Our target is a density of states near the Fermi level of 0.708 states/eV per atom for Fe2Ni5 (Immm), within 0.006 states/eV per atom. We vary the share of Ni replaced by Co and calculate each setting with r2SCAN in the unnamed code. The calculations start from crystal structures that PBE has already relaxed. We treat the settings as a discrete list: 0, 4, 10 and 20 %. A run at any value outside this list is not possible.

We begin at 0 %, which gives 0.829 states/eV per atom. Our first choice is the setting at one end of the range, and the result is too high. Only one side is left to search. We continue with 4 %, which gives 0.805 states/eV per atom.

A straight line through the last two runs reaches the target at about 20.2 %. The nearest available setting is 20 %, which gives 0.712 states/eV per atom. The result matches 0.708 states/eV per atom within the tolerance, which ends the search.

Here are all the runs from this section, in the order we carried them out.

\begin{tabular}{lr}
\hline
share replaced (\%) & DOS within 0.4 eV of the Fermi level (states/eV per atom) \\
\hline
0 & 0.829 \\
4 & 0.805 \\
20 & 0.712 \\
\hline
\end{tabular}